The target is a lattice parameter a of 6.3455 Å for ScCoTe (half-Heusler), within 0.0200 Å. The setting to vary is the share of Sc replaced by La. Each run uses PBE in VASP. The choice of setting is limited to 0, 25, 50, 75 and 100 %.

The first run is at 25 %. It gives 6.2046 Å. The result is too low. To find which way to go, the next run is at 75 %. It gives 6.4487 Å.

Draw a straight line through the last two results. It meets the target near 54 %. So the next run is at 50 %, which gives 6.3340 Å. This meets the target 6.3455 Å. No further runs are needed.